For Sc2Ge2O7 (C2/m), the task is to find the biaxial strain in the (100) plane at which the mean nearest-neighbour distance comes to 1.810 Å, give or take 0.001 Å. The runs were done with r2SCAN in the unnamed plane-wave code. Keep in mind that we can only run the calculations at -1.5, -0.75, 0, +0.75 and +1.5 %, so the answer has to be one of those settings.

At 0 %, the starting point, the result is 1.804 Å.

The current result is too low, and stretching a crystal usually moves its atoms apart. Putting those two together, the next setting to try was +1.5 %. It gave 1.810 Å.

This result is within the tolerance, which ends the search.